We look for the pressure that brings the lattice parameter a of Ta5NbN6 (Cm) to 10.248 Å, allowing a deviation of 0.010 Å. The runs are PBE calculations carried out in VASP. Here the available settings are 0, 5, 10 and 20 GPa, and results exist for no others.

A first calculation at 0 GPa yields 10.469 Å. The result up to now is too high. It is known that pressure usually shortens the lattice parameters, so the setting should be changed in that sense, and we therefore try 10 GPa, obtaining 10.354 Å. A straight line through the last two runs reaches the target at about 19.2 GPa. The nearest available setting is 20 GPa, which gives 10.254 Å. Since this lies within the tolerance of the target value, we stop here, having made three runs in total.